## Finding the strain along [0001] under uniaxial stress that gives ScInN2 (R-3m) its desired minimum direct gap

Calculations with G0W0@PBE, performed in VASP 6.6.1, are used to locate the strain along [0001] under uniaxial stress at which ScInN2 (R-3m) has a minimum direct gap of 2.704 eV, within 0.020 eV. Relaxation of the crystal structures preceded these calculations and was carried out with PBE. Within this study, a crystal can be computed at -1.5, 0, +1.5 and +3 % only.

Starting at 0 % gives a value of 3.033 eV. The result is too high. To learn which way the value moves, a second calculation is made at +1.5 %, which returns 2.886 eV. A straight line through the last two runs reaches the target at about +3.4 %. The nearest available setting is +3 %, which gives 2.694 eV. That is close enough to the target of 2.704 eV, so the search stops after three runs.